This entry searches 9 films that contain aluminium for one with a surface energy of 1.5 J/m², allowing 0.1 J/m². I calculate candidates in turn with HSE06, using VASP 6.6.1. Earlier calculations already give the mean nearest-neighbour distance for every candidate. These values are collected in the following table.

```
candidate,crystal structure,film,mean nearest-neighbour distance (Å)
Al4GaAsP4(010),Cm,7.8 Å,2.340
InAlN2(010),Pna2_1,10.0 Å,1.911
CaAl2O4(010),P2_1/m,3.8 Å,1.915
Al3Ga3Sb2As3P(010),Cm,6.1 Å,2.453
AlInAs2(11-20),P3m1,8.3 Å,2.481
NbAlO4(010),P2_12_12,7.4 Å,1.856
AlInP2(110),I-42d,6.0 Å,2.378
AlBN2(11-20),R3m,4.3 Å,1.566
ZnAlAsSe(11-20),R3m,4.0 Å,2.382
```

The choice is guided by earlier results for films that contain aluminium. In these, crystals with a larger mean nearest-neighbour distance mostly have a lower surface energy. The calculation for AlInP2(110), the first candidate, gives 0.9 J/m². The value falls short, so I move to InAlN2(010), where the mean nearest-neighbour distance is smaller (1.911 Å). It gives 1.9 J/m². The result is above the target. I turn to a crystal with a larger mean nearest-neighbour distance, Al4GaAsP4(010) (2.340 Å), which gives 0.9 J/m². That is too low, so the next candidate should have a smaller mean nearest-neighbour distance: CaAl2O4(010), with 1.915 Å. It gives 0.9 J/m². Summary after four runs: the search found no crystal. With 1.5 J/m² as the target, the search rule and the results in hand place the wanted mean nearest-neighbour distance between 1.911 Å and 1.915 Å, and no remaining candidate has a value there. The closest result was 1.9 J/m², for InAlN2(010).